The task is to find the biaxial strain in the (0001) plane at which HfSiC2 (P3m1) has a volume per atom of 13.12 Å³, within 0.02 Å³, using PBEsol in GPAW 26.7.0. The choice is limited to -1.6, -0.8, 0, +0.8 and +1.6 %, since runs are possible only there.

The first result, at -0.8 %, is 12.94 Å³. So far the result is too low, and stretching a crystal usually gives it more volume. The search therefore continues with +0.8 %, giving 13.12 Å³. This is within the tolerance, so the search ends after two runs.